# Which of the crystals with the Heusler structure has the wanted minimum optical phonon frequency

Which of 16 crystals with the Heusler structure has a minimum optical phonon frequency of 60.2 cm⁻¹, within 6.0 cm⁻¹? I calculated the minimum optical phonon frequency for one candidate at a time, using MACE-MPA-0 in MACE 0.3.16.

Below is the mean nearest-neighbour distance of each candidate, taken from earlier calculations.

| candidate | mean nearest-neighbour distance (Å) |
|---|---|
| Ca2NdIn | 3.436 |
| Be2CoNi | 2.253 |
| Ni2RuSn | 2.623 |
| Sr2AuAs | 3.325 |
| ScGa2Au | 2.868 |
| Ni2AgSn | 2.675 |
| Ca2AuAs | 3.150 |
| Al2CoPt | 2.573 |
| MnFe2Si | 2.416 |
| CoRu2Sn | 2.668 |
| Mg2AuAs | 2.912 |
| V2RuMo | 2.634 |
| TbGaCd2 | 3.093 |
| AlRu2W | 2.645 |
| MnAlCu2 | 2.574 |
| TaAlRu2 | 2.677 |

Among crystals with the Heusler structure, a larger mean nearest-neighbour distance has mostly gone with a lower minimum optical phonon frequency in earlier results. That guided the choice here.

Ni2AgSn comes first. The calculation gives 129.8 cm⁻¹. Too high. I moved to a larger mean nearest-neighbour distance with TbGaCd2 (3.093 Å), which gives 93.0 cm⁻¹. The result is above the target, so I took Sr2AuAs, with a larger mean nearest-neighbour distance of 3.325 Å. It gives 65.3 cm⁻¹. This is the crystal I was looking for, so the search ends here.